Which share of Zn replaced by Cd gives Zn4SeS3 (Amm2) a maximum zone-centre vibration frequency of 271.15 cm⁻¹? A deviation of up to 2.00 cm⁻¹ is accepted. The maximum zone-centre vibration frequency is calculated with PBE in the unnamed code. Only 0, 25, 50, 75 and 100 % are open to calculation.

The first run, at 0 %, gives 306.48 cm⁻¹.

The result is too high, and the first run sat at the edge of the range. So only one direction is left. Running 50 % gives 289.37 cm⁻¹.

The step helped but fell short. Continuing to 75 % gives 284.55 cm⁻¹.

That is closer, yet still short of the target. So we continue to 100 % and get 271.87 cm⁻¹.

That is within the tolerance, so no further run is needed. Total: four runs.

The runs, in the order they were carried out, are collected here.

| share replaced (%) | max. vibration at Γ (cm⁻¹) |
|---|---|
| 0 | 306.48 |
| 50 | 289.37 |
| 75 | 284.55 |
| 100 | 271.87 |